# Selecting from crystals that contain yttrium by effective electron mass

We search 11 crystals that contain yttrium for one with an effective electron mass of 0.35 mₑ to within 0.01 mₑ. Candidates are calculated one after another using TPSS in VASP. The geometries were taken from a preceding relaxation with r2SCAN. The table below lists the minimum direct gap of the candidates, as obtained in earlier calculations.

| candidate | minimum direct gap (eV) |
|---|---|
| YScIn2N4 (I-4m2) | 1.3 |
| YSc2InN4 (Cmmm) | 0.8 |
| Y2CdP2Br2 (R3m) | 0.6 |
| LaYMgO4 (I4mm) | 2.9 |
| Y2O3 (P-42_1c) | 3.8 |
| KYZr2O6 (P4/mmm) | 3.2 |
| KYHf2O6 (P4/mmm) | 3.6 |
| YGaO3 (P6_3/mmc) | 3.1 |
| Y2MgP2Br2 (R3m) | 1.4 |
| YGaO3 (C2/m) | 3.6 |
| KYSn2O6 (P4/mmm) | 2.6 |

In crystals that contain yttrium, as earlier results show, those with a larger minimum direct gap mostly also have a larger effective electron mass. The search is directed accordingly.

The first candidate is KYHf2O6, with an effective electron mass of 0.51 mₑ. The value exceeds the target, so we turn to a smaller minimum direct gap and calculate KYSn2O6 (2.6 eV), which yields 0.23 mₑ. The value falls short of the target, so we turn to a larger minimum direct gap and calculate YGaO3 (P6_3/mmc) (3.1 eV), which yields 0.35 mₑ. The search thus ends with this crystal, which meets the target within the tolerance.